This section searches 9 crystals of space group R-3m for a density of 8.0 g/cm³, with a tolerance of 0.2 g/cm³. The calculations use r2SCAN in the unnamed plane-wave code and proceed candidate by candidate. The following table gives the known mean atomic mass of each candidate.

| candidate | mean atomic mass (u) |
|---|---|
| TiTaSi2 | 71.25 |
| YAgO2 | 57.19 |
| ScTiN2 | 30.21 |
| Li3Zn2 | 30.32 |
| KAsO2 | 36.50 |
| ScHfN2 | 62.87 |
| Pb5Te3Se2 | 157.67 |
| VAlC2 | 25.49 |
| ScZrN2 | 41.05 |

Earlier work on crystals of space group R-3m shows a common tendency. Those with the higher mean atomic mass mostly also have the higher density. The next candidate is chosen with this in mind.

We begin with VAlC2, which gives 4.6 g/cm³. This is too low, so a crystal with a higher mean atomic mass comes next. It is TiTaSi2, with a mean atomic mass of 71.25 u, and it gives 7.1 g/cm³. Since the value is too low, the next candidate should have a higher mean atomic mass. For Pb5Te3Se2 (157.67 u), the result is 8.0 g/cm³. This meets the target of 8.0 g/cm³ within the tolerance. The crystal sought has been found after three runs.